# Finding the biaxial strain in the (001) plane that gives NbFeTe4 (Pm) its target mean nearest-neighbour distance

This memo tracks a search: for NbFeTe4 (Pm), what biaxial strain in the (001) plane brings the mean nearest-neighbour distance to 2.650 Å within 0.001 Å? Each run uses rev-vdW-DF2 in VASP. For this study, runs are limited to -3, -1.5, 0, +1.5 and +3 %, with nothing in between.

Our first run is at 0 %. It comes out at 2.655 Å. So far the result is too high. We know that stretching a crystal usually moves its atoms apart, so that points to -3 % as the next setting. It gives 2.637 Å.

A straight line through the last two runs reaches the target at about -0.8 %. The nearest available setting is -1.5 %, which gives 2.651 Å. Close enough to the target of 2.650 Å, so we are done after three runs.